# Determination of the pressure yielding a specified lattice parameter b for AlB7N8 (Imm2)

For AlB7N8 (Imm2), the pressure that brings the lattice parameter b to 23.3331 Å within 0.1000 Å was sought through calculations with PBE+D3(BJ) in VASP. No settings other than 0, 1.5, 3 and 6 GPa can be used in the calculations.

Initially, a value of 25.9514 Å was obtained at 0 GPa. The result up to this point was too high. This, together with the fact that pressure usually shortens the lattice parameters, led to 1.5 GPa being calculated next, and 24.9627 Å was obtained.

By a linear estimate, the target is reached at about 4.0 GPa. The run at the nearest setting, 3 GPa, yielded 24.2790 Å. According to a straight line through the two latest results, the target lies at about 5.1 GPa. At 6 GPa, the nearest possible setting, 23.3128 Å was obtained. This lies within the tolerance, and the search was ended after four runs.

All runs are summarized below in chronological order.

```
pressure (GPa),b (Å)
0,25.9514
1.5,24.9627
3,24.2790
6,23.3128
```